## Screening crystals that contain fluorine for a given band gap

Which of 12 crystals that contain fluorine has a band gap of 6.28 eV, within 0.40 eV? The band gap is calculated with G0W0@PBE in VASP, one candidate at a time. The structures used here come from a prior relaxation with r2SCAN. For each candidate, the mean atomic mass is known in advance. The table lists it.

```
candidate         structure  mean atomic mass (u)
CsCdCO3F              P-6m2                 46.33
Y3CF5                 P-62m                 41.52
Li2ClF               P4/mmm                 17.08
Cs2PtF6               P-3m1                 63.88
CaF2                   Pnma                 26.02
Cd2HgF6               P-3m1                 59.93
RbSbF6                  R-3                 40.15
LiF               CsCl type                 12.97
KCdCO3F               P-6m2                 32.93
ScZn2Se3F             P-6m2                 61.66
KCdF3      cubic perovskite                 41.70
BaGeF6                 R-3m                 40.49
```

For crystals that contain fluorine, earlier results link a higher mean atomic mass to a smaller band gap in most cases. Candidates are chosen with this in mind.

1. The search starts with ScZn2Se3F, which gives 1.94 eV.
2. Too low. A crystal with a lower mean atomic mass is chosen, KCdF3 (41.70 u), and gives 6.06 eV.

This matches 6.28 eV within the tolerance. The search ends here.